# Single layers that contain chlorine and the search for a wanted electron affinity

Which of 11 single layers that contain chlorine has an electron affinity of 5.408 eV, within 0.100 eV? We calculate the electron affinity with r2SCAN in VASP, one candidate at a time. A relaxation with PBE precedes these calculations and fixes the crystal structures.

The table below lists the band gap for every candidate, taken from earlier calculations.

```
candidate	band gap (eV)
CoCl2	1.6
FeCl3	1.5
LiScCl4	3.6
CdSnCl4	3.4
LiGaCl4	3.9
LiInCl4	4.0
PbCl2	3.5
Zn2CdHgCl8	3.1
MnCl3	0.4
LiAlCl4	5.4
CrCl3	2.7
```

The choice of the next candidate follows a trend seen in earlier results for single layers that contain chlorine: a larger band gap mostly comes with a smaller electron affinity.

A first calculation, for LiAlCl4, returns 2.630 eV. We are below the target and move to CoCl2, whose band gap of 1.6 eV is smaller. This gives 5.416 eV. The calculation for CoCl2 gives 5.416 eV, which meets the target. The search takes two runs in all.